### Band gap of BN (P6_3/mmc) as a function of biaxial strain in the (0001) plane

The aim is to establish the biaxial strain in the (0001) plane for which the band gap of BN (P6_3/mmc) lies within 0.02 eV of 3.58 eV. To this end, runs at several settings were made with rev-vdW-DF2 in VASP. The available settings are restricted to -2.4, -1.2, 0, +1.2 and +2.4 %, and no intermediate values can be computed.

The first run, at 0 %, gives 3.49 eV. This is too low. Since a single run does not show in which direction to proceed, a second run is made at −2.4 %. It gives 3.68 eV. On a linear estimate from the preceding two runs, the target should be met near −1.1 %. The next run is at −1.2 %, the nearest setting available, and gives 3.58 eV. It agrees with the target of 3.58 eV within the tolerance, which concludes the search.